Which pressure gives Ta2C (CdI2 type) a maximum zone-centre phonon frequency without LO shift of 683.0 cm⁻¹? A result within 0.6 cm⁻¹ counts as a hit. Runs are made with PET-OMAD-S in UPET. Settings in between cannot be run. The allowed settings are 0, 3, 6 and 9 GPa.

The first run is at 0 GPa. It gives 670.8 cm⁻¹. The first run sits at one end of the available settings. Its value is too low. Settings on one side remain to be tried. Next comes 3 GPa, with a result of 674.9 cm⁻¹.

By a straight line through the last two points, the target lies at about 8.9 GPa. We run at 9 GPa, the nearest setting. This gives 683.1 cm⁻¹. 683.1 cm⁻¹ at 9 GPa is within the tolerance. The search is complete after three runs.